### Which biaxial strain in the (0001) plane gives MoTeSe (R3m) the wanted mean nearest-neighbour distance

At what biaxial strain in the (0001) plane does the mean nearest-neighbour distance of MoTeSe (R3m) reach 2.6009 Å, within 0.0010 Å? Calculations with PBE+D3(BJ) in GPAW answer this. The settings that can be computed are -1, 0, +1 and +2 %.

First run: 2.5936 Å at 0 %. The value so far is too low. It is known that stretching a crystal usually moves its atoms apart. The next setting is therefore +2 %. It gives 2.6074 Å. The next setting comes from a straight line through the last two runs, which gives about +1.1 %. The nearest available choice is +1 %. The run there gives 2.6003 Å. The result meets the target within the tolerance. No further runs are needed.